## Finding the right mean nearest-neighbour distance among crystals that contain potassium

Among 11 crystals that contain potassium, one was sought with a mean nearest-neighbour distance of 2.090 Å, within 0.050 Å. The PET-OMat-S calculations, run in UPET, took one candidate at a time. The known mean atomic mass of the candidates is shown in the following table.

```
candidate	structure	mean atomic mass (u)
KCl	rock salt	37.3
Rb2KFeF6	Fm-3m	38.0
K3NaCr2O8	P-3m1	26.6
KAg2BN2	I4/mmm	48.9
KNbF6	P4_2/mcm	30.7
KNbSe3	cubic perovskite	73.8
KLiMoN2	P-4m2	34.0
KCO2	Pbam	20.8
K5CuSb2	R-3m	62.8
KCoO2	I-42d	32.5
K6InAs3	P2_1/m	57.4
```

Previous calculations on crystals that contain potassium had shown a tendency for the mean nearest-neighbour distance to be larger when the mean atomic mass was higher. That tendency guided which candidate came next.

The first candidate was Rb2KFeF6, with a mean nearest-neighbour distance of 2.269 Å. That was too high, so the next candidate had a lower mean atomic mass: KCoO2, with 32.5 u. It gave 2.096 Å. With that result, the search had found its crystal after two runs.